Which of these 11 crystals that contain strontium has a density of 2.945 g/cm³, within 0.100 g/cm³? The density is calculated with PBE in the unnamed plane-wave code, one candidate at a time.

Below is the mean atomic mass of each candidate, known beforehand.

```
candidate  structure  mean atomic mass (u)
SrMo          P3_221                  91.8
SrTa2O5         Cmmm                  66.2
Sr3Hf          Fm-3m                 110.3
SrCaTe2         R-3m                  95.7
SrB3C3         Pm-3n                  22.3
SrZr2O3       P6/mmm                  53.0
Sr3Nb         I4/mmm                  88.9
SrBeCl4       P4/mmm                  39.7
SrCl2           I4mm                  52.8
Sr2SO           R-3m                  55.8
Sr2P          rutile                  68.7
```

As a guide, earlier results show that crystals that contain strontium with a higher mean atomic mass mostly have a higher density. The first candidate is Sr2SO, and its density comes out as 4.162 g/cm³. That is too high, so the next candidate has a lower mean atomic mass: SrBeCl4, with 39.7 u. It gives 2.505 g/cm³. A linear estimate from the last two results points to a mean atomic mass of about 44.0 u. SrCl2, at 52.8 u, is the nearest of those left, and its result is 3.016 g/cm³. So this is the crystal in question, and the search stops after three runs.